Search over pressure for the mean nearest-neighbour distance of Sr2TiO4 (I4/mmm)

At which pressure does the mean nearest-neighbour distance of Sr2TiO4 (I4/mmm) reach 2.093 Å, within 0.002 Å? Calculations with WC in SIESTA 5.4.2 answer this. Values are available at 0, 2, 4, 6 and 8 GPa. Other settings have no entries.

The search begins at 0 GPa, with a result of 2.102 Å. The current value is too high. The next setting is 2 GPa, because pressure usually brings the atoms closer together. The result is 2.092 Å. The target is met within the tolerance. The search ends after two runs.